Our goal is an in-plane Young's modulus of 96 N/m, within 2 N/m, and the candidates are 9 sheets that contain hafnium. Each is calculated separately with PBEsol using GPAW.

Before the search begins, it helps to recall the mean nearest-neighbour distance of each candidate, which earlier calculations have already provided. These values are given in the following table.

```
candidate,mean nearest-neighbour distance (Å)
HfSeS,2.574
HfSnS4,2.540
HfSn2Se6,2.683
Hf3Se2S4,2.558
Hf3Se5S,2.619
HfO2,2.098
HfTe2,2.861
HfS3,2.336
Zr2HfSe6,2.661
```

Among sheets that contain hafnium, a larger mean nearest-neighbour distance has mostly gone together with a lower in-plane Young's modulus in earlier results, and the search uses this to decide which candidate to try. The first candidate is Zr2HfSe6, and its in-plane Young's modulus comes out as 66 N/m. Since the value lies below the target, we turn to a crystal with a smaller mean nearest-neighbour distance, namely Hf3Se2S4 with 2.558 Å, and obtain 77 N/m. A straight line through the last two results puts the target at a mean nearest-neighbour distance of about 2.380 Å. Of the candidates left, HfS3 comes nearest, at 2.336 Å, and it gives 97 N/m. This crystal is therefore the one the search was looking for.